**In-plane stress of TiRu6Mo (P-6m2) as a function of biaxial strain in the (11-20) plane**

This section determines, by PET-MAD-S 1.6 calculations in UPET, the biaxial strain in the (11-20) plane that brings the in-plane stress of TiRu6Mo (P-6m2) to 5.61 GPa within 0.50 GPa. The set of permitted settings is restricted to -1.6, -0.8, +0.8 and +1.6 %.

The search begins at −0.8 %, where the value obtained is −2.40 GPa.
The setting +0.8 % is chosen next, since the value so far is too low and more stretching needs more tensile stress. The calculation at +0.8 % gives 2.59 GPa.
A straight line through the two most recent runs puts the target at roughly +1.77 %. The next run uses +1.6 %, the closest possible setting, and yields 5.30 GPa.
With this result the target of 5.61 GPa is reached within the tolerance, and the search stops.